Search among crystals of space group R-3m that contain oxygen for a target minimum direct gap

Among 11 crystals of space group R-3m that contain oxygen, which one has a minimum direct gap of 3.42 eV, within 0.10 eV? PBEsol calculations in VASP are run for one candidate at a time. Known formation energy, taken from earlier calculations, per candidate:

```
candidate       formation energy (eV/atom)
BaCaC2O6                           -2.3412
Mg2ScAl3O8                         -3.1311
Mg6ZnO7                            -2.6191
GeSnO4                             -1.4120
ScAl2CNO                           -1.6777
Zn2Al3GaO8                         -2.5194
Mg2AlGa3O8                         -2.4548
LuSiO                              -2.2065
SrCa2Zr2Nb2O12                     -3.1101
SrZn3O4                            -1.6252
YAl2CNO                            -1.6077
```

For crystals of space group R-3m that contain oxygen, earlier results indicate that the minimum direct gap is mostly smaller where the formation energy is higher. The search uses this to decide which candidate to try.

First candidate: SrZn3O4, with 1.47 eV.

Too low. Next is a crystal with a lower formation energy, Zn2Al3GaO8 at -2.5194 eV/atom. Result: 3.55 eV.

Linear estimate: a formation energy of about -2.4635 eV/atom. Nearest remaining candidate: Mg2AlGa3O8, with -2.4548 eV/atom. Result: 3.48 eV.

This is the one that was looked for, with the target of 3.42 eV met.